What pressure brings the minimum optical phonon frequency of LiAlSi (half-Heusler) to 348.09 cm⁻¹? We accept anything within 3.00 cm⁻¹ and find it with PBEsol calculations in GPAW. The list of possible settings is short: 0, 2.5, 5, 7.5 and 10 GPa. Nothing outside that list can be run.

We begin at 5 GPa, which gives 377.73 cm⁻¹.

That is too high, and from one run we can't tell which way to go. So we try 10 GPa as well, which gives 401.79 cm⁻¹.

From the last two runs, a linear estimate says about −1.2 GPa. We go to 0 GPa, as close as we can get, and the result is 349.04 cm⁻¹.

Close enough, so no further runs are needed.